**Finding a crystal with a set band gap among crystals of space group I-4**

The question was which of 9 crystals of space group I-4 has a band gap of 5.251 eV, within 0.200 eV. We calculated the band gap for one candidate at a time with r2SCAN+rVV10 in VASP.

The table below lists the volume per atom of each candidate, taken from earlier calculations.

| candidate | volume per atom (Å³) |
|---|---|
| Ga2HgS4 | 22.4 |
| ZnCuAgSiSe4 | 22.3 |
| BAsO4 | 11.2 |
| AlPO4 | 14.8 |
| Ga2HgTe4 | 32.0 |
| AlGaAu2S4 | 20.7 |
| Ga2HgSe4 | 25.6 |
| AlGaAg2S4 | 21.1 |
| Na2AlGaS4 | 22.1 |

Earlier results for crystals of space group I-4 showed that those with a larger volume per atom mostly have a smaller band gap. This guided the choice of candidates. A first calculation for Ga2HgSe4 gave 1.385 eV. Too low. The next candidate, BAsO4, had a smaller volume per atom of 11.2 Å³ and came out at 5.323 eV. The result was within the tolerance, and the search ended with this crystal.